**How I found the thickness of a film with (100) faces for a chosen work function in AlFe2B2 (Cmmm)**

I wanted to find the thickness of a film with (100) faces at which AlFe2B2 (Cmmm) has a work function of 4.78 eV, give or take 0.01 eV, and used PBEsol in VASP to get there. For this I'm restricted to runs at 4.3, 5.8, 7.2 and 8.7 Å.

First I tried 8.7 Å. That gives 4.93 eV. With the first run placed at one end of the range of settings and its result too high, all remaining candidates lie on a single side. Among them, 7.2 Å comes next, and it gives 4.90 eV.

Right direction, not far enough. Going on to 5.8 Å gives 4.82 eV. The last step helped but wasn't enough, so I went further to 4.3 Å, which comes out at 4.78 eV. That is within the tolerance, so I stopped there.